The mean nearest-neighbour distance of LaNi5 (P6/mmm) depends on the share of Ni replaced by Cu. We seek the setting that gives 2.5210 Å, within 0.0040 Å, using calculations with PET-OMat-S in UPET. The admissible settings for a run are 0, 40, 60, 80 and 100 %. No other values can be treated.

We begin at 80 %, which yields 2.5750 Å. The value exceeds the target, but one run does not tell us which way to proceed. We therefore try 60 %, which gives 2.5492 Å. From a linear estimate based on the last two runs, the target should be reached at about 38 %. The run at 40 %, the nearest possible setting, gives 2.5421 Å. We have moved the right way but have not yet gone far enough. A run at 0 % gives 2.5200 Å. The result is within the tolerance, so the target of 2.5210 Å is met and no further runs are needed. For reference, interpolation between the runs gives about 1.8 % as the setting for exactly 2.5210 Å.